## A target volume per atom among crystals that contain niobium

A volume per atom of 10.2 Å³, within 0.3 Å³, is the target for a search among 10 crystals that contain niobium. Each candidate is calculated in turn with PET-OMat-S in UPET 0.3.1.

For every candidate, the mean atomic mass is available in advance, as listed here.

```
candidate	structure	mean atomic mass (u)
NbMoN2	P4/mmm	54.2
Ti2Nb3VN6	Cm	42.5
TiNbCN	R3m	41.7
Nb4CN	P2_1/m	66.3
TaNbAs2P2	Cm	80.9
Ti2NbN3	Immm	38.4
HfNbVMoO8	Pmmm	45.5
NbCo	CsCl type	75.9
ZrNb2Ga9	C2/m	75.4
Ta2Nb2Sb3As4P	Cm	103.6
```

The choice is guided by earlier results for crystals that contain niobium, in which a higher mean atomic mass mostly came with a larger volume per atom.

The volume per atom of TiNbCN, taken first, comes out as 10.6 Å³.

With the result too high, Ti2NbN3 is calculated next, as its mean atomic mass of 38.4 u is lower. The value obtained is 10.1 Å³.

This result is close enough to 10.2 Å³, and the crystal is taken as the one sought. In total, two runs were made.